This section describes a search among 11 crystals that contain oxygen for a maximum zone-centre phonon frequency without LO shift of 912.10 cm⁻¹, within a tolerance of 70.00 cm⁻¹. Each candidate was calculated in turn with r2SCAN+D3(BJ) as implemented in the unnamed code. Earlier calculations give the mean nearest-neighbour distance of every candidate. These values are collected in the table below.

```
candidate  structure  mean nearest-neighbour distance (Å)
MgO        rock salt                                2.092
La2O3          P-3m1                                2.432
SnO           P4/nmm                                2.217
InGaZnO4         R3m                                1.976
H2C11OF4         P-1                                1.277
FeC5O5          C2/c                                1.201
TiO2        I4_1/amd                                1.929
CaMgC2O6         R-3                                1.471
Ca2SiO4       I4/mmm                                1.933
GeO2          rutile                                1.874
ZrO2        P4_2/nmc                                2.073
```

Among crystals that contain oxygen, a larger mean nearest-neighbour distance mostly goes with a lower maximum zone-centre phonon frequency without LO shift, according to earlier results. This guides which candidate to try next.

1. The first candidate is CaMgC2O6, whose maximum zone-centre phonon frequency without LO shift comes out as 1458.77 cm⁻¹.
2. This is too high, so the next candidate should have a larger mean nearest-neighbour distance. We chose GeO2, with a mean nearest-neighbour distance of 1.874 Å, which gives 864.24 cm⁻¹.

With this result, the crystal is identified after two runs.